The aim is to find the biaxial strain in the (001) plane that brings the density of CsF (rock salt) to 4.74 g/cm³ within 0.01 g/cm³. We calculate this with PBEsol+D3 in SIESTA. We compute this quantity only at 0, +1, +2 and +3 %.

The search begins at +1 %, which yields 4.81 g/cm³.

Because stretching a crystal usually lowers its density and the present value is too high, we choose +2 % as the next setting. It gives 4.74 g/cm³.

This result lies within the tolerance, and the search ends.